Using PBE in Quantum ESPRESSO 7.5, the strain along the line at right angles to a shortest lattice vector under uniaxial stress is varied until the ionisation energy of MoO3 (single layer) lies within 0.008 eV of 8.495 eV. Runs are possible at -1, -0.5, 0, +0.5 and +1 % only, so the answer has to be one of these settings.

A first run is made at −1 % and gives 8.413 eV. A value below the target came from the very first run, which used an extreme setting. Only the settings on the opposite side are left, and −0.5 % is tried next, giving 8.454 eV. According to a straight line through the two latest runs, the target should be met near 0.00 %. The nearest setting, 0 %, gives 8.495 eV. That result lies close enough to 8.495 eV, so no further run is needed.